To establish the pressure that gives InTe (I4/mcm) a density of 6.0 g/cm³ (tolerance 0.1 g/cm³), a series of PBE calculations was performed with GPAW. Runs are available at 0, 2, 4 and 6 GPa and at no other settings.

The first calculation, at 4 GPa, gave 7.0 g/cm³. It is known that pressure raises the density. With the current value too high, the search moved to 0 GPa, where the result was 6.1 g/cm³. With this value inside the tolerance, the search was concluded.